Which of 8 crystals with the rock-salt structure has a minimum direct gap of 3.780 eV, within 0.100 eV? The minimum direct gap is calculated for one candidate at a time, with HSE06 in Quantum ESPRESSO 7.5. All structures come from an earlier relaxation with PBEsol.

We already have the mean atomic mass for all candidates:

| candidate | mean atomic mass (u) |
|---|---|
| KF | 29 |
| CsCl | 84 |
| LiCl | 21 |
| RbCl | 60 |
| NaCl | 29 |
| KCl | 37 |
| AgBr | 94 |
| CaS | 36 |

We can use a trend here. Earlier results for crystals with the rock-salt structure show that the minimum direct gap is mostly smaller where the mean atomic mass is higher. This points to the next candidate.

1. We start with LiCl. The result is 7.852 eV.
2. Too high. We move to a higher mean atomic mass and pick AgBr (94 u). The result is 3.784 eV.

Close enough. This is the crystal with a result near 3.780 eV, and no more candidates are needed.